There are 14 candidates, all of them crystals of two elements. We want one with a density of 7.04 g/cm³, accurate to 0.50 g/cm³. The calculations use LDA, run in VASP 6.6.1.

The following table lists the mean atomic mass of each candidate, which is known beforehand.

```
candidate    structure  mean atomic mass (u)
InN        zinc blende                  64.4
EuGe2           P6/mmm                  99.1
RhW             P4/mmm                 143.4
WMo          CsCl type                 139.9
Hf5Nb3              Pm                 146.4
SnF2          fluorite                  52.2
SnO2             Fd-3m                  50.2
OsSi             P2_13                 109.2
PbS        zinc blende                 119.6
Mo6C5             C2/m                  57.8
SnO2          P6_3/mmc                  50.2
ZrAs2             Pnma                  80.4
BaSn              Cmcm                 128.0
MoN            WC type                  55.0
```

Among crystals of two elements, a higher mean atomic mass mostly goes with a higher density. This is known from earlier results. It helps us choose the next candidate.

1. The first candidate is OsSi. Its density comes out as 13.61 g/cm³.
2. The result exceeds the target. The next candidate should have a lower mean atomic mass. We take SnF2, whose mean atomic mass is 52.2 u, and obtain 5.57 g/cm³.
3. The linear estimate gives a mean atomic mass of 62.6 u. The best match left is InN, at 64.4 u. The calculation gives 7.07 g/cm³.

The result agrees with the target 7.04 g/cm³ within the tolerance. The search ends with this crystal after three runs.